### Search over biaxial strain in the (0001) plane for the volume per atom of PtSnS4 (P3m1)

The question is which biaxial strain in the (0001) plane brings the volume per atom of PtSnS4 (P3m1) to 21.1 Å³, within 0.1 Å³. It is answered with rev-vdW-DF2 in VASP. The data set covers -3, -2, -1 and 0 % and no other settings.

At -1 %, the first run gives 20.9 Å³.

So far the result is too low. We know that stretching a crystal usually gives it more volume. This points to 0 %, which gives 21.1 Å³.

This is within the tolerance. The search ends here.